**Finding a target electron affinity among films with (010) faces**

The search covers 13 films with (010) faces. Target: an electron affinity of 4.04 eV, within 0.10 eV. Each run is one PBEsol calculation in GPAW 26.7.0 for one candidate.

The table lists the band gap for each candidate. These values come from earlier calculations.

| candidate | crystal structure | film | band gap (eV) |
|---|---|---|---|
| Ge2SnTe3(010) | Cm | 6.4 Å | 0.5 |
| Al3GaS6(010) | Cm | 7.2 Å | 1.5 |
| CsSO2F(010) | Pnma | 6.3 Å | 4.4 |
| SrCaH4(010) | – | 14 Å, H at the surface | 2.8 |
| Al2In2BAs5(010) | Cm | 6.0 Å | 0.3 |
| Ge3Sn3Te3SeS2(010) | Cm | 18.6 Å | 0.5 |
| Al4AsP3(010) | Cm | 7.8 Å | 1.2 |
| Ga2Se3(010) | Cc | 17.5 Å | 1.3 |
| AgBi2S3Cl(010) | P2_1/m | 7.9 Å | 0.9 |
| Ge2SnC3(010) | Imm2 | 10.0 Å, H-capped | 1.8 |
| AlGa2As3(010) | Cmc2_1 | 3.5 Å | 1.9 |
| In2O3(010) | Pbcn | 8.3 Å | 0.4 |
| Sn2Pb3S5(010) | C2/m | 8.8 Å | 0.5 |

Earlier results for films with (010) faces give a useful rule. A larger band gap mostly comes with a smaller electron affinity. So the band gap guides the choice. The first candidate is Al2In2BAs5(010). Its electron affinity comes out at 4.84 eV. The result is above the target. Next: a crystal with a larger band gap, namely AgBi2S3Cl(010) (0.9 eV). Result: 4.27 eV. A straight line through the last two results reaches the target at a band gap near 1.1 eV. The closest candidate still left is Al4AsP3(010) (1.2 eV), which gives 4.46 eV. This is further from the target, not closer. So band gap does not explain everything. The search continues after Al4AsP3(010). Since the result is too high, we choose a crystal with a larger band gap. This is Ge2SnC3(010), at 1.8 eV. Its result is 2.45 eV. From a straight line through the two most recent points, a band gap of about 1.3 eV is expected to meet the target. Among those left, Ga2Se3(010) (1.3 eV) is nearest, and its result is 4.11 eV. The result is within the tolerance of the target. We have found the crystal.